Finding the share of P replaced by As that gives Ga3P2N (Cmc2_1) a target formation energy

This search looks for the share of P replaced by As at which Ga3P2N (Cmc2_1) reaches a formation energy of -0.321 eV/atom, within 0.004 eV/atom. I ran the calculations with PBEsol in VASP. Calculations can be carried out at 0, 25, 50, 75 and 100 % and at no other setting.

Starting point: 25 %, result -0.363 eV/atom.

The value is below the target. To find the direction, I tried 75 %, which gave -0.321 eV/atom. The result lies within the tolerance of the target, so no further runs are needed.